Determination of the biaxial strain in the (0001) plane required for a target minimum direct gap in MgZnO2 (R3m)

The biaxial strain in the (0001) plane at which the minimum direct gap of MgZnO2 (R3m) reaches 1.868 eV, within 0.004 eV, was determined from revPBE+D3 calculations performed with SIESTA. No runs are possible at settings other than -2.4, -1.2, 0, +1.2 and +2.4 %.

The search was started at −2.4 %, where 1.879 eV was found. The first run sat at the edge of the available settings and exceeded the target. The search therefore moved inward to 0 %, where the result was 1.849 eV. Linear estimation from the last two runs gives approximately −1.5 %. The calculation was therefore performed at −1.2 %, the nearest setting available, and gave 1.870 eV. Agreement within the tolerance was thereby reached after three runs, and the search was ended.